NiPd3Ge4 (Pm): determination of the pressure required for a specified lattice parameter b

The aim is to establish, by PET-OMat-S calculations in UPET, the pressure at which the lattice parameter b of NiPd3Ge4 (Pm) equals 3.4215 Å to within 0.0060 Å. Runs are limited to 0, 2.5, 5, 7.5 and 10 GPa, and no intermediate settings are available.

We began at 0 GPa, which gives 3.5383 Å.
It is known that pressure usually shortens the lattice parameters. As the present value is too high, the next run uses 5 GPa, which returns 3.4732 Å.
A straight line through the last two runs reaches the target at about 9.0 GPa. The nearest available setting is 10 GPa, which gives 3.4191 Å.
That lies within tolerance, and no further runs are needed.